## Candidates among crystals of space group Cm for a specified maximum zone-centre phonon frequency without LO shift

The aim is to find, among 11 crystals of space group Cm, a crystal with a maximum zone-centre phonon frequency without LO shift of 895 cm⁻¹, to within 30 cm⁻¹. Each candidate is calculated in turn with PBE+D3(BJ) in VASP 6.6.1. For guidance, here is the mean atomic mass of each candidate, known beforehand.

| candidate | mean atomic mass (u) |
|---|---|
| As4Se3S3 | 63.28 |
| GaInSeS | 73.89 |
| Al2BAsN4 | 24.47 |
| HgPBr | 103.82 |
| ZrHf2Se3S3 | 86.81 |
| MgSn3O4 | 55.55 |
| As4P3I3 | 77.33 |
| B2PN | 16.65 |
| AlB2PN2 | 17.93 |
| WMoSe3S | 91.46 |
| As4P3Br3 | 63.23 |

For crystals of space group Cm, earlier results show mean atomic mass and maximum zone-centre phonon frequency without LO shift mostly moving in opposite directions: a higher mean atomic mass usually means a lower maximum zone-centre phonon frequency without LO shift. I pick candidates accordingly.

1. The first candidate is As4P3Br3, and its maximum zone-centre phonon frequency without LO shift comes out as 368 cm⁻¹.
2. Since the value falls short, I move to a lower mean atomic mass and choose AlB2PN2 (17.93 u). The result is 1379 cm⁻¹.
3. Too high. I pick MgSn3O4, with a higher mean atomic mass of 55.55 u, and get 565 cm⁻¹.
4. The result is below the target. Next is Al2BAsN4, whose mean atomic mass is lower at 24.47 u. It gives 911 cm⁻¹.

This crystal meets the target, which ends the search after four runs.